For AlSb (wurtzite), the shear strain between [11-20] and [0001] giving a mean nearest-neighbour distance of 2.685 Å, with a tolerance of 0.001 Å, was searched for. The calculations were carried out at the PBE level using ABINIT. No runs can be carried out except at 0, +1.5, +3 and +4.5 %.

At 0 %, a value of 2.692 Å was obtained in the first run. A value above the target was obtained in the first run, which used a setting at one end of the range. The search is therefore continued on the one remaining side, with +1.5 %. The result is 2.688 Å.

The last two results, joined by a straight line, place the target at about +2.6 %. At +3 %, the nearest setting available, 2.685 Å was obtained. With 2.685 Å at +3 %, the target of 2.685 Å is met. The search required three runs.

The following table lists every run in the sequence in which it was carried out.

| strain (%) | mean nearest-neighbour distance (Å) |
|---|---|
| 0 | 2.692 |
| 1.5 | 2.688 |
| 3 | 2.685 |